**Search for the share of Hf replaced by Ta that gives HfC (zinc blende) a target density**

At which share of Hf replaced by Ta does HfC (zinc blende) have a density of 10.5 g/cm³? A deviation of up to 0.1 g/cm³ is accepted. The search uses PBEsol calculations run in Quantum ESPRESSO. No runs can be made at settings other than 0, 25, 50, 75 and 100 %.

The search starts at 75 %. The result is 11.3 g/cm³.

This value is too high. One run does not show which way to go. A second run is therefore made at 100 %. It gives 11.7 g/cm³.

A straight line through the last two runs reaches the target at about 25 %. The nearest available setting is 25 %. It gives 10.5 g/cm³.

The condition is fulfilled. No further runs are needed.